Among 12 crystals of three elements, which has an elastic constant C33 of 227.3 GPa? We accept a deviation of 10.0 GPa. The elastic constant C33 comes from MACE-MPA-0+D3(BJ) calculations in MACE 0.3.16, one candidate at a time. From earlier calculations, the candidates have these mean nearest-neighbour distances:

```
candidate         mean nearest-neighbour distance (Å)
SrZrO3 (P4/mbm)                                  2.21
In5As3P2 (R3m)                                   2.60
ZrSiSe (P4/nmm)                                  2.68
YSc4N5 (R-3m)                                    2.27
Cs5SeCl3 (P-62m)                                 3.31
GdScO3 (P3m1)                                    2.17
AlInO3 (R3m)                                     1.99
MgZnSe2 (P3m1)                                   2.49
MgGeN2 (R3m)                                     1.89
Sb4Te3S3 (R3m)                                   2.88
CdPb3O4 (P4mm)                                   2.31
Li8SnO6 (P6_3cm)                                 1.95
```

In crystals of three elements, a larger mean nearest-neighbour distance tends to come with a lower elastic constant C33. Earlier results show this, and it steers the next pick.

First comes Cs5SeCl3, with a result of 23.9 GPa. That is too low. So we take a crystal with a smaller mean nearest-neighbour distance: ZrSiSe, at 2.68 Å. It gives 185.6 GPa. A straight line through the last two results puts the target at a mean nearest-neighbour distance of about 2.52 Å. The closest remaining candidate is MgZnSe2, at 2.49 Å. It gives 90.9 GPa. The result for MgZnSe2 moved away from the target, against the rule of thumb. So mean nearest-neighbour distance is not all that counts. The search goes on. Since the value is too low, the next candidate has a smaller mean nearest-neighbour distance. That is AlInO3, with 1.99 Å. Its result is 229.9 GPa. That matches the target of 227.3 GPa. The search ends here.